Consider GaAlN2 (P-4m2). Calculations with RPBE in ABINIT are used to find the biaxial strain in the (001) plane at which its in-plane stress equals 2.7 GPa, to within 0.5 GPa. We are restricted to the settings -2, -1, +1 and +2 %, and no other runs can be performed.

At -1 %, the starting point, the result is -2.6 GPa. At this stage the value is too low. It is known that more stretching needs more tensile stress, and so the setting +1 % should bring the value closer to the target. The run gives 2.4 GPa. The result lies within the tolerance, and the search for 2.7 GPa is complete after two runs.